Ga2CO (P3m1): which pressure gives a lattice parameter a of 3.277 Å, to within 0.003 Å? Calculations with PBE in Quantum ESPRESSO should answer this. The available settings are 0, 2.5, 5, 7.5 and 10 GPa. No runs are possible between or beyond them.

The first calculation, at 0 GPa, comes out at 3.339 Å. The result is too high, and pressure usually shortens the lattice parameters. Moved to 5 GPa accordingly, which gives 3.305 Å. The last two runs, joined by a straight line, meet the target at roughly 9.1 GPa. Using 10 GPa, the nearest available, gives 3.277 Å. Inside the tolerance, so search finished. Total: three runs.